# Tuning the mean nearest-neighbour distance of W2TeSe3 (single layer) by strain along the line at right angles to a shortest lattice vector under uniaxial stress

Using Stillinger-Weber in LAMMPS, we search for the strain along the line at right angles to a shortest lattice vector under uniaxial stress that gives W2TeSe3 (single layer) a mean nearest-neighbour distance of 2.5469 Å, within 0.0007 Å. The settings available for the runs were 0, +0.75, +1.5 and +2.25 %, and no others.

Our first run is at 0 %, and it comes out at 2.5415 Å. The value so far is too low. Since stretching a crystal usually moves its atoms apart, the next setting should lie on the side that corrects this, so we try +1.5 %, which gives 2.5515 Å.

A straight line through the last two runs reaches the target at about +0.81 %. The nearest available setting is +0.75 %, which gives 2.5466 Å. With this result inside the tolerance, we can stop the search.